To find which of 8 crystals of space group P4/nmm has a band gap of 1.5 eV within 0.2 eV, calculations with HSE06 in VASP were carried out candidate by candidate. The structures used had been relaxed beforehand with PBEsol. Each candidate's mean atomic mass, known beforehand, is shown below.

\begin{tabular}{lr}
\hline
candidate & mean atomic mass (u) \\
\hline
LaCuSeO & 74 \\
ZrNF & 41 \\
Ta2Cu3 & 111 \\
Na2InH4ClO4 & 22 \\
Na2AlH4ClO4 & 15 \\
NaMgAs & 41 \\
SmSbTe & 133 \\
CsFeSb & 104 \\
\hline
\end{tabular}

Among crystals of space group P4/nmm, a higher mean atomic mass has been found in earlier results to go mostly with a smaller band gap, and the choice of candidates was guided accordingly. A value of 6.4 eV was obtained for the first candidate, Na2AlH4ClO4. Too high a result led to the choice of a crystal with a higher mean atomic mass, namely CsFeSb (104 u), which yielded 0.0 eV. The two most recent results, joined by a straight line, point to a mean atomic mass of roughly 83 u. LaCuSeO, with 74 u, is the nearest remaining candidate, and its calculation gave 2.7 eV. A mean atomic mass between 74 u and 104 u was indicated for the wanted crystal by the results obtained so far and by the rule that guided the search. No remaining candidate has a mean atomic mass within that range, and the search was concluded with no crystal found after three runs. The closest value among the crystals examined was 2.7 eV, for LaCuSeO.